At which share of Sb replaced by P does the Debye temperature of ScSb (rock salt) come to 369.1 K, within 10.0 K? We determine this with PET-OMAD-S in UPET. Only the settings 0, 25, 50, 75 and 100 % are open to calculation.

Our first run uses 25 % and returns 320.3 K. The result falls short of the target, but one run alone does not indicate the direction. A second run at 0 % gives 289.3 K.

Drawing a straight line through the last two results, we expect the target at about 64 %. The nearest setting, 75 %, yields 430.9 K. The last two runs, joined by a straight line, point to about 42 %. At 50 %, the nearest available setting, the result is 371.9 K. This lies within the tolerance of the target, so the search ends.

For reference, the table below collects every run from the preceding paragraphs in chronological order.

| share replaced (%) | elastic Debye temperature (K) |
|---|---|
| 25 | 320.3 |
| 0 | 289.3 |
| 75 | 430.9 |
| 50 | 371.9 |